**Crystals of four elements: finding a crystal by its formation energy**

We have 10 crystals of four elements. We want one whose formation energy is -0.9934 eV/atom, give or take 0.1000 eV/atom. Candidates are calculated one by one with SevenNet-0 in SevenNet.

We start from known values. Earlier calculations give the volume per atom listed here for each candidate.

```json
[
  {"candidate": "SrCaTi2O6 (I4mm)", "volume per atom (Å³)": 12.28},
  {"candidate": "TaNbMoP3 (Amm2)", "volume per atom (Å³)": 15.46},
  {"candidate": "Mn3Ni2PtSb3 (P3m1)", "volume per atom (Å³)": 18.33},
  {"candidate": "BaCaHf2O6 (I-42m)", "volume per atom (Å³)": 13.96},
  {"candidate": "Zn3AlAg3Sn (Pm)", "volume per atom (Å³)": 18.25},
  {"candidate": "SrHf2SnO6 (P4/mmm)", "volume per atom (Å³)": 14.22},
  {"candidate": "Mg2Zn3SeS4 (R3m)", "volume per atom (Å³)": 22.05},
  {"candidate": "AlGaInP3 (P3m1)", "volume per atom (Å³)": 22.61},
  {"candidate": "Na2MnZnP2 (P-4m2)", "volume per atom (Å³)": 18.63},
  {"candidate": "Zn3CdSeS3 (R3m)", "volume per atom (Å³)": 22.46}
]
```

In crystals of four elements, volume per atom and formation energy mostly move together. Those with a larger volume per atom tend to have a higher formation energy. We choose with this in mind.

The first candidate is AlGaInP3. Its formation energy comes out at -0.4063 eV/atom. A smaller volume per atom should bring the value down. So we try Mg2Zn3SeS4, at 22.05 Å³. The result is -0.9972 eV/atom. The search ends here. This crystal is the one.